Here the question is which crystal among 9 crystals of three elements reaches a maximum zone-centre phonon frequency without LO shift of 325.71 cm⁻¹, within 9.00 cm⁻¹. We calculate the maximum zone-centre phonon frequency without LO shift candidate by candidate with SevenNet-l3i5 in SevenNet 0.13.0.

We can use the mean atomic mass, which is already known for all candidates, and which the table below lists.

```
candidate     structure  mean atomic mass (u)
MnCrAs2          Pmc2_1                    64
NiRuSi2          P4/mmm                    54
TiReSi            P-62m                    87
Zn3TeSe2           Imm2                    80
MnAuSi     half-Heusler                    93
Mg5ZnO6              R3                    24
Pd4Si3Ge             R3                    73
PtRhIr2          I4/mmm                   171
SrCa2F6           P-3m1                    31
```

Since earlier results for crystals of three elements show that those with a higher mean atomic mass mostly have a lower maximum zone-centre phonon frequency without LO shift, we let the mean atomic mass guide our choice. Our first choice is Pd4Si3Ge. Its maximum zone-centre phonon frequency without LO shift is 269.60 cm⁻¹. That falls short of the target, so we move to NiRuSi2, which has a lower mean atomic mass of 54 u. The calculation gives 324.55 cm⁻¹. The search among the crystals is complete, since this one meets the target of 325.71 cm⁻¹.